The strain normal to the plane of TiO2 (I4_1/amd) depends on the biaxial strain in the (001) plane. Using PET-OMat-S in UPET, we search for the setting that brings it to -2.05 %, within 0.30 %. Only the settings -2, -1, +1 and +2 % can be used in the calculations.

The run at -1 % serves as a starting point and gives 1.52 %. It is known that a crystal that is stretched in a plane usually gets thinner across it. With the present value too high, the search therefore continues with +2 %, and the result is -2.71 %. As the target lies between the values found at -1 % and +2 %, the next calculation uses +1 %. It gives -1.37 %. The results for the neighbouring settings +1 % and +2 % enclose the target of -2.05 %, but both miss the tolerance. Of the two, +2 % is closer, at -2.71 %. A linear fit between them suggests that the target would be met at about +1.5 %.

A complete list of the runs, given in the order in which they were performed, appears in the table below.

| strain (%) | normal strain (%) |
|---|---|
| -1 | 1.52 |
| 2 | -2.71 |
| 1 | -1.37 |